## Screening films that contain oxygen by ionisation energy

Among 9 films that contain oxygen, I want one whose ionisation energy is 4.233 eV, within 0.100 eV. I run r2SCAN+D3(BJ)-ATM in the unnamed plane-wave code, one candidate after another. Before computing the values, I relaxed the structures with r2SCAN.

From previous calculations, the candidates have the following band gaps:

| candidate | crystal structure | film | band gap (eV) |
|---|---|---|---|
| MgZn4O5(110) | I4/mmm | 6.4 Å | 1.7 |
| LaYO3(10-10) | R32 | 3.5 Å | 3.7 |
| ZrHf3O8(100) | Cmmm | 6.8 Å | 4.6 |
| LiNbO2(11-20) | P6_3/mmc | 7.2 Å | 0.5 |
| ScIn2Cu3O6(010) | C2/m | 14.8 Å | 0.8 |
| AlInCu2O4(10-10) | P-3m1 | 13.3 Å | 0.6 |
| KNa2AsO4(100) | I-42m | 5.7 Å | 4.0 |
| LiNbO3(001) | C2/c | 9.8 Å | 3.2 |
| TiO2(11-20) | P6_222 | 9.5 Å | 3.4 |

Previous results for films that contain oxygen link band gap and ionisation energy. Those with a larger band gap mostly have a higher ionisation energy, and I choose on that basis.

I start with LaYO3(10-10). Its ionisation energy comes out at 5.111 eV. The result is above the target, so the next pick has a smaller band gap. That is LiNbO3(001), with 3.2 eV, and it gives 6.509 eV. LiNbO3(001) went the wrong way, contrary to the rule of thumb. The band gap does not decide everything. The search goes on. Since the value is above the target, I choose ScIn2Cu3O6(010), whose band gap is smaller at 0.8 eV. Its result is 4.285 eV. So this is the one, and I stop here.